For V3Ni (Pm-3n), the density of states near the Fermi level is to be brought to 1.14 states/eV per atom, within 0.01 states/eV per atom, by choice of share of V replaced by Nb. Each run is a calculation with PBEsol in CP2K. The structures used here are those relaxed with r2SCAN. Runs can be carried out at 0, 16.7, 66.7, 83.3 and 100 % and at no other setting.

Starting at 66.7 % gives 1.25 states/eV per atom.

Too high, direction unknown. Second run at 0 %: 1.33 states/eV per atom.

The step was in the wrong direction. At 83.3 %, on the other side, the value is 1.20 states/eV per atom.

Not yet far enough. Continuing to 100 % yields 1.14 states/eV per atom.

The tolerance is met, so no further run is needed.